For WC (P6_3mc), the biaxial strain in the (0001) plane is to be found at which the volume per atom equals 12.24 Å³ within 0.03 Å³. Runs are made with LDA in VASP. No settings other than 0, +1.2, +2.4 and +3.6 % are available for runs.

The first run, at 0 %, gives 11.72 Å³. A value that is too low has been obtained up to this point. Given that stretching a crystal usually gives it more volume, the next run is made at +2.4 %. The result is 12.08 Å³. A linear estimate from the last two results places the target near +3.5 %. The closest setting available is +3.6 %, which yields 12.26 Å³. The target of 12.24 Å³ is thus reached within the tolerance, and the search ends here.